This example asks at which biaxial strain in the (0001) plane the band gap of SnSe2 (CdI2 type) equals 0.620 eV, to within 0.020 eV. We answer it by calculations in VASP 6.6.1 with G0W0@PBE. These calculations start from structures that had been relaxed with PBE+D3(BJ), not with the method used for the values themselves. Calculations are available only at the following settings: -2, -1, 0, +1 and +2 %.

The search begins at 0 %, where the result is 0.735 eV. The value is too high. Since one run cannot tell us in which direction to move, we try a second setting, -2 %, and obtain 0.886 eV. That moved away from the target. We therefore turn to the other side and run at +1 %, which gives 0.612 eV. This is within the tolerance of the target, so the search ends here.